The aim is to find, among 15 crystals of space group R3m, a crystal whose minimum direct gap is 2.40 eV to within 0.09 eV. The minimum direct gap was computed with PBEsol in Quantum ESPRESSO, one candidate at a time.

The following table lists the mean nearest-neighbour distance of each candidate, taken from earlier calculations.

\begin{tabular}{lr}
\hline
candidate & mean nearest-neighbour distance (Å) \\
\hline
Ga5B2N7 & 1.774 \\
Ba2AuN & 2.894 \\
CsClO3 & 1.845 \\
Zn2CdHgS4 & 2.388 \\
AlSiP & 2.333 \\
NbAu3Te3Se & 2.595 \\
Ga7AsP6 & 2.359 \\
AlGa3Sb4 & 2.649 \\
Ga4CdAs4S & 2.432 \\
BaSrPI & 3.165 \\
Cd4HgTe5 & 2.817 \\
RbIO3 & 2.089 \\
AlCdSbS & 2.454 \\
Pb7Se3S4 & 2.978 \\
AlGa4Sb5 & 2.646 \\
\hline
\end{tabular}

Among crystals of space group R3m, a larger mean nearest-neighbour distance mostly goes with a smaller minimum direct gap, according to earlier results. This guides which candidate to try next. For the first candidate, NbAu3Te3Se, the calculation yields a minimum direct gap of 1.22 eV. This is below the target, so we turned to AlSiP, whose mean nearest-neighbour distance of 2.333 Å is smaller. Its result is 1.78 eV. A linear estimate from the last two results places the target near a mean nearest-neighbour distance of 2.043 Å. The closest remaining candidate is RbIO3, at 2.089 Å, which gives 2.44 eV. That matches the target of 2.40 eV, so this is the crystal sought, found after three runs.